Among 10 sulfur vacancies, one with a defect formation energy of 3.58 eV, within 0.09 eV, was sought. Candidates were calculated one after another with PBE+D3(BJ) in VASP 6.6.1. For reference, the candidates' maximum shifts of a host atom from earlier calculations were as follows.

```
candidate,crystal structure,defect,max. shift of a host atom (Å)
WMoSeS3,P3m1,"S vacancy (site 3 of 6), cell of 35 atoms",0.03
Pt3SeS5,P3m1,"S vacancy (site 3 of 5), cell of 35 atoms",0.13
Hf2TiSe3S3,P3m1,"S vacancy (site 2 of 3), cell of 35 atoms",0.04
ReSnS4,P-6m2,"S vacancy (next to 3 Sn), cell of 23 atoms",0.16
W3MoSe2S6,Cm,"S vacancy (site 5 of 6), cell of 35 atoms",0.09
Ti2Sn2TeS7,Pm,"S vacancy (site 7 of 7), cell of 23 atoms",0.78
VWS4,P-6m2,"S vacancy (next to 3 V), cell of 23 atoms",0.52
SiSnS4,P-4m2,"S vacancy (next to 2 Sn), cell of 23 atoms",0.25
Ta2Se3S,P3m1,"S vacancy, cell of 23 atoms",0.10
ZrMoS4,P-6m2,"S vacancy (next to 3 Zr), cell of 23 atoms",0.35
```

Earlier results for sulfur vacancies showed that those with a larger maximum shift of a host atom mostly had a lower defect formation energy. This trend guided the choice of candidates. The search began with the S vacancy in VWS4, which gave 2.05 eV. Too low. A smaller maximum shift of a host atom was sought, and the S vacancy in ReSnS4, at 0.16 Å, gave 1.35 eV. With the S vacancy in ReSnS4 the result moved away from the target, contrary to the rule of thumb. More than the maximum shift of a host atom was involved, so the search went on. Since the value fell short of the target, the S vacancy in WMoSeS3 was chosen for its smaller maximum shift of a host atom of 0.03 Å. Its result was 3.53 eV. This was the crystal sought, and the search for 3.58 eV ended after three runs.